## Screening crystals of space group P4/mmm that contain gold for a wanted density

We are looking among 11 crystals of space group P4/mmm that contain gold for one with a density of 11.916 g/cm³, to within 0.400 g/cm³. Each candidate is calculated separately with PBEsol in VASP 6.6.1.

Each candidate's mean atomic mass is known in advance and given below.

```
candidate   mean atomic mass (u)
InAuAs2                   115.41
LaMnAu2                   146.95
Mn2GaAu                    94.14
Zn2CrAu                    94.93
Zr2AuPO6                   50.64
Ba2LaAu3O6                 91.71
TaAu                      188.96
CuAu3                     163.61
NiAuSi4                    61.33
In4AuPd                   127.11
NaAu2N                    107.73
```

Earlier results tell us that for crystals of space group P4/mmm that contain gold, the density is mostly higher when the mean atomic mass is higher. That guides the choice here.

1. For Mn2GaAu, the first candidate, the density is 10.776 g/cm³.
2. Since we fell short, we look for a higher mean atomic mass. NaAu2N, at 107.73 u, gives 8.546 g/cm³.
3. The value for NaAu2N moved the wrong way, which shows that the mean atomic mass is not the whole story. We keep going. To bring the value up we choose a higher mean atomic mass: LaMnAu2 has 146.95 u and gives 12.191 g/cm³.

That is within the tolerance, so this is the crystal we were looking for.